### Searching among films that contain nitrogen for a given ionisation energy

The task is to find which of 12 films that contain nitrogen has an ionisation energy of 5.1 eV, within 0.1 eV. The ionisation energy is calculated with PBEsol in the unnamed code, one candidate at a time. For each candidate, the band gap is already known from previous calculations, and the table below gathers them.

```
candidate        crystal structure                     film  band gap (eV)
Si3N4(0001)                 P6_3/m                    7.3 Å           1.93
Ba3ZnN2O(110)               P4/mmm                    5.7 Å           0.70
In4As2PN(11-20)                R3m                    4.1 Å           1.55
GaInSbN(11-20)                 R3m                    3.9 Å           1.46
LiGe2N3(110)                Cmc2_1                    9.6 Å           2.44
Sc5AlN6(100)                  C2/m                    6.6 Å           0.36
Ga2InN3(110)                     –  10 Å, In at the surface           0.19
AlGa3PN3(010)                   Cm                    8.3 Å           1.22
Ga2PN(11-20)                  P3m1                    7.0 Å           1.08
Ba2ZnAsN(010)               P2_1/m                    6.2 Å           0.25
La2SeNF(110)                  C2/m                   11.4 Å           1.87
Si2N2O(110)                 Cmc2_1                   18.8 Å           3.77
```

In earlier results for films that contain nitrogen, the crystals whose band gap is larger mostly have an ionisation energy that is higher. This trend guides the choice.

First we calculate Si3N4(0001), which gives 5.8 eV. Too high. Following the rule of thumb, we choose AlGa3PN3(010), whose band gap of 1.22 eV is smaller, and find 5.1 eV. This crystal is therefore the one we were looking for.